Finding the biaxial strain in the (010) plane that gives HfSnPb2O6 (Pmm2) a target strain normal to the plane

The task is to find the biaxial strain in the (010) plane at which the strain normal to the plane of HfSnPb2O6 (Pmm2) reaches 1.5 %, within 0.1 %. Each run is a PET-OMat-S calculation in UPET. Only the settings -2, -1, +1 and +2 % are supported for runs.

The first run, at +2 %, gives -1.4 %. The result is too low, and because a crystal that is stretched in a plane usually gets thinner across it, the search moves to -1 %. This run gives 0.7 %.

The last two runs define a straight line that meets the target at about -2.1 %. The nearest possible setting, -2 %, yields 1.5 %. With this result inside the tolerance, the workflow finishes after three runs.